For NiPdSiGe (Pm), the biaxial strain in the (001) plane is to be found at which the density comes to 7.57 g/cm³, with a tolerance of 0.02 g/cm³. The runs are done with PBE in VASP. Runs may be carried out at 0, +1.5, +3 and +4.5 %, and at no other settings.

First, 0 % is tried. This gives 7.68 g/cm³. Because stretching a crystal usually lowers its density, a value that is too high indicates on which side the next setting should lie. The setting +3 % was taken and yielded 7.46 g/cm³. The last two runs are joined by a straight line, which meets the target at about +1.5 %. The nearest setting, +1.5 %, gives 7.57 g/cm³. This result is accepted, as it falls within the tolerance of the target. The search required three runs.

The table below lists every run described above, in the order in which it was performed.

```
strain (%)  density (g/cm³)
0                      7.68
3                      7.46
1.5                    7.57
```